### Screening crystals of three elements by minimum direct gap

Among 14 crystals of three elements, one with a minimum direct gap of 1.73 eV, within 0.10 eV, is sought. Each candidate gets a separate PBE+rVV10L calculation in VASP. The geometries used here were relaxed with PBE in an earlier step. The table lists the known mean atomic mass of each candidate.

| candidate | mean atomic mass (u) |
|---|---|
| Al2AsP (C2) | 39.96 |
| CaTiO3 (I4/mcm) | 27.19 |
| NaLaO2 (I4_1/amd) | 48.47 |
| Sc2GeTe4 (I-4m2) | 96.13 |
| YAlO3 (cubic perovskite) | 32.78 |
| W2MoO9 (Cmmm) | 50.64 |
| TiVO3 (R3c) | 29.36 |
| ScAlO3 (R32) | 23.99 |
| VIrO3 (R3c) | 58.23 |
| Mn2AsCl (P-6m2) | 55.06 |
| Mn2PCl (P-6m2) | 44.08 |
| Nb2Pd3Se8 (Pbam) | 87.45 |
| Ge3Sn2Te5 (Cm) | 109.33 |
| NaH2N (Fddd) | 9.75 |

In earlier results for crystals of three elements, those with a higher mean atomic mass mostly have a smaller minimum direct gap. The choice of candidate follows this trend.

The search starts with TiVO3, which gives 0.56 eV. Since the result lies below the target, NaH2N comes next, with a lower mean atomic mass of 9.75 u. Its value is 1.78 eV. This crystal is the one sought, and the search ends.